Calculations with PBEsol in Quantum ESPRESSO 7.5 were used to find the strain along [1-100] under uniaxial stress that brings the density of ZrCdO3 (R3c) to 6.515 g/cm³ within 0.005 g/cm³. The computed settings are restricted to -3, -1.5, 0, +1.5 and +3 %.

The initial calculation at 0 % yields 6.494 g/cm³. The result is too low. The side of the next step is fixed by the fact that stretching a crystal usually lowers its density, and the run at -1.5 % gave 6.517 g/cm³. This is within the tolerance, and the search ends after two runs. Exactly 6.515 g/cm³ is expected at about -1.37 %, as interpolated between the runs.